Using PBEsol in VASP 6.6.1, I went through 13 crystals of the CsCl type one at a time to find one with a Drude plasma energy of 9.071 eV, allowing 0.200 eV. For each candidate, the Fermi velocity from earlier calculations is shown in the table.

```
candidate	mean Fermi velocity (×10⁵ m/s)
BeCo	3.5
InGe	12.4
ZrOs	9.4
ReW	6.4
ZrMo	4.7
NbW	8.4
VFe	2.8
TaMo	8.0
MgTl	13.2
SrLi	5.0
TiGa	2.6
TiAl	2.7
YAu	6.1
```

Earlier results for crystals of the CsCl type showed that those with a higher Fermi velocity mostly had a higher Drude plasma energy, so I used that to guide the choice. First I calculated ZrOs. Its Drude plasma energy was 5.167 eV. Too low, so I moved to a higher Fermi velocity and tried MgTl, whose Fermi velocity is 13.2 ×10⁵ m/s. The result was 8.997 eV. That was within the tolerance of the target, so this crystal was the one I was looking for.